Candidates from a set of 8 sheets that contain boron are calculated in turn, with rev-vdW-DF2 in VASP, until one has an ionisation energy within 0.050 eV of 4.691 eV. Values of the band gap from earlier calculations are given below for all candidates.

```
candidate	form	band gap (eV)
B2AsN	single layer	1.16
B2O3	single layer	5.32
BSb	single layer	0.36
B3P2N	2 layers	0.36
InB2N3	2 layers	2.46
BAs	single layer	0.78
BN	turned 180°, N over B	4.42
BP	single layer	0.93
```

For sheets that contain boron, earlier results indicate that the ionisation energy is mostly higher where the band gap is larger. This serves as a guide.

The search starts with B2AsN, which gives 5.331 eV. A value above the target calls for a smaller band gap. The choice is BSb, whose band gap is 0.36 eV, and its result is 4.675 eV. This is the crystal sought. The search ends after two runs.